A worked search through crystals that contain phosphorus for a given estimated Vickers hardness

The task is to find which of 11 crystals that contain phosphorus has an estimated Vickers hardness of 5.9 GPa, within 0.2 GPa. For this, the estimated Vickers hardness of one candidate after another is calculated with PET-MAD-S 1.6, using UPET 0.3.1. For each candidate, the formation energy has been calculated before. The values are as follows.

| candidate | formation energy (eV/atom) |
|---|---|
| Ga2In2SbAsP2 (P1) | -0.332 |
| Al2GaAs2P (P1) | -0.585 |
| Al6SbAs3P2 (P3m1) | -0.551 |
| Al6GaAs6P (Cm) | -0.606 |
| Al2PN (P3m1) | -0.816 |
| Al2In2Sb2AsP (Pm) | -0.310 |
| Ga3InSb2P2 (Fmm2) | -0.277 |
| In3AsPN (Imm2) | -0.151 |
| Al7GaP4N4 (P1) | -0.853 |
| Ga2In4Sb3P3 (C2) | -0.276 |
| GaIn3Sb3P (R3m) | -0.228 |

From earlier results it is known that, for crystals that contain phosphorus, the estimated Vickers hardness is mostly lower when the formation energy is higher. This rule, which is limited to crystals that contain phosphorus, is followed here.

First, GaIn3Sb3P is calculated, and a value of 3.6 GPa is found.

The value is too low. The next candidate is therefore Al6SbAs3P2, whose formation energy of -0.551 eV/atom is lower, and 5.8 GPa is found for it.

This crystal is therefore the one that was looked for, and the search is complete.